# Matching a set estimated Vickers hardness within crystals of space group Pm

Which of these 12 crystals of space group Pm has an estimated Vickers hardness of 4.06 GPa, within 0.06 GPa? We find out by calculating one candidate after another with GFN1-xTB in tblite.

Known bulk moduli of the candidates, from earlier calculations:

```
candidate     bulk modulus (GPa)
Al2Ga2SbAsP2                  66
Al2Ga3InP6                    71
Si5Ge6Sn                      74
AlGa5SbAs5                    58
SiGe                          77
Ga10SbAsP8                    66
AlGa2As3                      58
Ga8Sb2As3P3                   61
Al2Ga2SbP3                    69
Al3GaAs2P2                    67
Al8GaInP10                    70
AlGaIn6P8                     69
```

In earlier results for crystals of space group Pm, bulk modulus and estimated Vickers hardness mostly rise together: a higher bulk modulus, a higher estimated Vickers hardness. That tells us where to look.

The first crystal calculated is Si5Ge6Sn. Result: 5.34 GPa.

Too high. So next a crystal with a lower bulk modulus: Ga8Sb2As3P3, whose bulk modulus is 61 GPa. It gives 4.44 GPa.

Above target. Next is AlGa5SbAs5, with a lower bulk modulus of 58 GPa. Result: 4.03 GPa.

This crystal meets the condition, and the search ends here.